Tuning the minimum direct gap of GaBP2 (P-4m2) by pressure

The aim of this search is to find the pressure at which the minimum direct gap of GaBP2 (P-4m2) reaches 0.93 eV, within 0.02 eV. Each setting is checked by a calculation with SCAN in VASP. Runs are possible only at the following settings: 0, 5, 10, 15 and 20 GPa.

The search begins at 15 GPa, where the calculation gives 0.79 eV.

The value lies below the target. Since one run alone does not reveal the direction, a second run is made at 10 GPa, which gives 0.86 eV.

The linear estimate from the last two runs is about 5.0 GPa. Taking the nearest available setting, 5 GPa, the calculation gives 0.94 eV.

This result lies within the tolerance around the target of 0.93 eV, so the search stops here after three runs.